### Screening crystals of two elements for a target density

We go through 13 crystals of two elements one at a time, computing the density with optB88-vdW in SIESTA, until one lands within 0.3 g/cm³ of 11.4 g/cm³. The table below gives the mean atomic mass, known in advance, for each candidate.

```
candidate     structure  mean atomic mass (u)
IrO2           I4_1/amd                  74.7
CdTe        zinc blende                 120.0
Mg2Ge      antifluorite                  40.4
SnO              Cmc2_1                  67.4
CdAg2              Immm                 109.4
LiBi             P4/mmm                 108.0
FePd3        Cu3Au type                  93.8
MoS2           P6_3/mmc                  53.4
MgI2          CdI2 type                  92.7
BaC2               C2/m                  53.8
In2Ir            I4/mcm                 140.6
NaPb             P4/mmm                 115.1
HfO2             Pca2_1                  70.2
```

Earlier results for crystals of two elements show that those with a higher mean atomic mass mostly have a higher density. This guides the choice of candidates.

We begin the search at FePd3, which yields 10.6 g/cm³. Since the value is too low, we try LiBi, which has a higher mean atomic mass (108.0 u). Result: 7.3 g/cm³. Against expectation, LiBi takes us further from the target. Clearly the mean atomic mass is not the only factor. We carry on. We need a higher value and turn to In2Ir, with a higher mean atomic mass of 140.6 u. It returns 11.2 g/cm³. That settles it. This crystal is the one sought, found after three runs.